Question: which of 11 crystals that contain tantalum reaches a band gap of 2.44 eV, within 0.20 eV? I compute candidates one by one using HSE06 in VASP. Before these calculations, all structures were relaxed with PBE. Each candidate's mean atomic mass is known in advance. The table gives it.

| candidate | mean atomic mass (u) |
|---|---|
| TaAlO4 (P-4m2) | 45.32 |
| LaTaSi2O8 (I-4m2) | 42.00 |
| RbTaO3 (Amm2) | 62.88 |
| LuScTa2O8 (Imm2) | 59.15 |
| NaTaAgSbO6 (R3) | 52.96 |
| LiTaS2 (P6_3/mmc) | 63.00 |
| TaAsO4 (Cmcm) | 53.31 |
| TaAgO3 (Fd-3m) | 67.36 |
| Mg2ScTaO6 (Pmm2) | 37.05 |
| Ta5NbN6 (P-6) | 90.14 |
| Ta2O5 (Pmm2) | 63.13 |

Among crystals that contain tantalum, a higher mean atomic mass has mostly gone with a smaller band gap in earlier results. This guides which candidate I try next. Starting with Ta5NbN6, I obtain 0.00 eV. Since the value falls short, I move to a lower mean atomic mass and choose TaAgO3 (67.36 u). The result is 2.47 eV. This meets the target: TaAgO3, with 2.47 eV. I needed two runs.